### Finding a target elastic constant C12 among crystals that contain gallium

Among 11 crystals that contain gallium, one with an elastic constant C12 of 132 GPa (tolerance 5 GPa) is wanted. Candidates are calculated singly with r2SCAN in VASP.

For each candidate, the formation energy is already known from previous calculations:

```
candidate          structure  formation energy (eV/atom)
Ga3AsP2                I-4m2                     −0.4934
Mg3GaAs                Pm-3m                      0.0335
GaAl3As4               P-43m                     −0.5865
Ga3SbAs2                P3m1                     −0.3467
GaInAg2S4              I-42m                     −0.5905
Ga2HgTe4               I-42m                     −0.3560
MnGa2                 P4/mmm                     −0.1621
AlGaO3      cubic perovskite                     −1.7538
Ga2CdGeAs4             I-42m                     −0.2939
YGa2                  P6/mmm                     −0.7871
GaBiTeO6                P312                     −1.5448
```

For crystals that contain gallium, earlier results link a higher formation energy to a lower elastic constant C12 in most cases. This trend guides which candidate is tried next.

The search begins with Ga2HgTe4, whose elastic constant C12 is 36 GPa.

Below the target, so the search turns to a lower formation energy. GaBiTeO6, at −1.5448 eV/atom, yields 132 GPa.

This crystal meets the target of 132 GPa within tolerance, so the search stops.